Our task is to find, among 14 crystals of three elements, a crystal whose maximum zone-centre phonon frequency without LO shift is 237.5 cm⁻¹, within 20.0 cm⁻¹. Each candidate is calculated in turn with PBEsol, using GPAW. The following table gives the mean atomic mass of all candidates, known before the search begins.

```
candidate	structure	mean atomic mass (u)
Si5SnC6	P31m	28
CsLiSe	P4/nmm	73
Cu2AgSn	F-43m	88
ScPdSb	half-Heusler	91
Al3GaOs2	C2	89
LiInTe2	R3m	94
HfTiN2	P4/mmm	64
NbAl5Rh4	P4/mmm	64
Al2CuPt	P3m1	78
CaPbO2	P-6m2	70
Hg3TeS2	I-4m2	132
HgZnTe2	P-4m2	130
In2AsP	P3m1	84
LiTlGe	P6_3mc	95
```

For crystals of three elements, earlier results suggest that mean atomic mass and maximum zone-centre phonon frequency without LO shift mostly move in opposite directions. A candidate with a higher mean atomic mass is therefore likely to have a lower maximum zone-centre phonon frequency without LO shift, and we choose accordingly.

The search opens with Al2CuPt. Its maximum zone-centre phonon frequency without LO shift is 367.3 cm⁻¹. This is too high, so we turn to a crystal with a higher mean atomic mass: LiTlGe, whose mean atomic mass is 95 u. It gives 213.3 cm⁻¹. The last two results, joined by a straight line, reach the target at a mean atomic mass of roughly 92 u. ScPdSb, with 91 u, is the nearest candidate left, and its result is 219.9 cm⁻¹. This is the crystal we were looking for, and the search ends here after three runs.